Search for the biaxial strain in the (001) plane that brings the maximum atomic spin moment of FeCo3 (Cmmm) to 2.468 μB, within 0.004 μB, using PBEsol calculations in Quantum ESPRESSO 7.5. The available settings are -2.4, -1.2, 0, +1.2 and +2.4 %. No runs are possible between or beyond them.

Run 1, at -2.4 %, gives 2.448 μB. A value below the target at the end of the range leaves only one direction open. The run with 0 % comes next and gives 2.490 μB. The last two runs, joined by a straight line, meet the target at roughly -1.3 %. Using -1.2 %, the nearest available, gives 2.469 μB. This is close enough to 2.468 μB, so the search ends here, after three runs.